Using MACE-MPA-0 in MACE, we calculate the Debye temperature of 13 crystals that contain rhodium one at a time until we find one at 277.42 K, within 10.00 K. Earlier calculations already give the mean nearest-neighbour distance for every candidate. These values are collected here.

\begin{tabular}{lr}
\hline
candidate & mean nearest-neighbour distance (Å) \\
\hline
Al2CuRh (P2/m) & 2.5608 \\
LaInRh2Sn (I4mm) & 2.7592 \\
Cu6RhIr (P-6m2) & 2.5985 \\
Ta2AlRhO8 (Imm2) & 1.9495 \\
CoRh (Amm2) & 2.5629 \\
RhRu3 (Cu3Au type) & 2.7082 \\
Al6Co2RhRu3 (P2/m) & 2.5349 \\
ScRhSe (half-Heusler) & 2.6468 \\
RhIrW6 (Pm-3) & 2.5513 \\
FeRh (CsCl type) & 2.6123 \\
Cu2PtRh (P3m1) & 2.6219 \\
InRh (CsCl type) & 2.8042 \\
Cu3Rh (R-3m) & 2.5795 \\
\hline
\end{tabular}

Among crystals that contain rhodium, a larger mean nearest-neighbour distance has mostly gone together with a lower Debye temperature in earlier results. That trend helps decide which candidate to try next.

The first candidate is RhIrW6, and its Debye temperature comes out as 318.02 K.

Too high. We therefore moved to a larger mean nearest-neighbour distance and took FeRh, with 2.6123 Å. It yields 349.16 K.

Here the rule of thumb fails. FeRh moves away from the target, so more than the mean nearest-neighbour distance matters. Since the value is too high, we picked RhRu3, which has a larger mean nearest-neighbour distance of 2.7082 Å. The result is 564.59 K.

Against the rule of thumb, RhRu3 takes us further from the target. Clearly the mean nearest-neighbour distance is not the only factor. Since the value is too high, we picked InRh, which has a larger mean nearest-neighbour distance of 2.8042 Å. The result is 273.03 K.

This crystal is the one we were looking for, so the search stops here.